**Picking from crystals of three elements a crystal with the right formation energy**

I looked for one of 10 crystals of three elements with a formation energy of −1.65 eV/atom within 0.10 eV/atom, calculating the candidates one by one with MACE-MPA-0+D3(BJ) in MACE.

The candidates' mean nearest-neighbour distances, from calculations done earlier, are set out in this table:

| candidate | mean nearest-neighbour distance (Å) |
|---|---|
| SiGeO4 (Pmn2_1) | 1.82 |
| AlGa2Sb3 (P3m1) | 2.65 |
| ZrTi3O8 (Cmmm) | 1.97 |
| Y5GaN6 (P-6m2) | 2.25 |
| AlInO3 (R3) | 1.95 |
| Al6GaAs7 (R3m) | 2.45 |
| MgTiO3 (C2/m) | 1.90 |
| Hf3GeO8 (Cm) | 1.94 |
| Al2SeS (P3m1) | 2.38 |
| MgZn5O6 (Cm) | 1.98 |

Earlier results for crystals of three elements show that those with a larger mean nearest-neighbour distance mostly have a higher formation energy, and I used that to guide the choice. I started with Hf3GeO8, which came out at −3.18 eV/atom. The value falls short, which calls for a larger mean nearest-neighbour distance. Al2SeS, with 2.38 Å, gave −0.77 eV/atom. A linear estimate based on the last two runs points to a mean nearest-neighbour distance of about 2.22 Å, so I took Y5GaN6, whose mean nearest-neighbour distance of 2.25 Å is the nearest remaining. It gave −1.46 eV/atom. With the result too high, I turned to MgZn5O6, which has a smaller mean nearest-neighbour distance (1.98 Å), and obtained −1.79 eV/atom. No luck, I'm sorry to say. The search is done, and whilst the results and the guiding rule suggest a mean nearest-neighbour distance somewhere from 1.98 Å to 2.25 Å, there isn't an untried candidate within those bounds. Of everything tested, MgZn5O6 came nearest, at −1.79 eV/atom.